## Finding the share of Ge replaced by Sn that gives CaGaGeH (P3m1) the wanted density

I want to know at which share of Ge replaced by Sn the density of CaGaGeH (P3m1) comes to 4.9 g/cm³, within 0.1 g/cm³. To find out, I run PBEsol calculations in VASP. I can only run the calculation at the following settings: 0, 33.3, 66.7 and 100 %.

A run at 66.7 % comes first, and it yields 4.7 g/cm³. This falls short of the target. To learn which way the value moves, I need a second run, and at 33.3 % I get 4.6 g/cm³. Since the last step took me further from the target, the next run is at 100 %, on the other side. It yields 4.9 g/cm³. This result lies within the tolerance of the target value, so no further run is needed.